Finding the share of Zr replaced by Ti at which Zr2N2O (I4/mmm) reaches a target lattice parameter a

Calculations with r2SCAN in the unnamed code are used to find the share of Zr replaced by Ti at which the lattice parameter a of Zr2N2O (I4/mmm) equals 3.8279 Å within 0.0100 Å. The available settings are 0, 25, 50, 75 and 100 %. No other setting can be run.

The first run, at 25 %, gives 3.9501 Å.

That lies above the target. To find the direction, a second run is made at 75 %, and it gives 3.8240 Å.

This is within the tolerance. The search is complete after two runs.

Exactly 3.8279 Å would fall near 73.5 %, interpolated from the runs.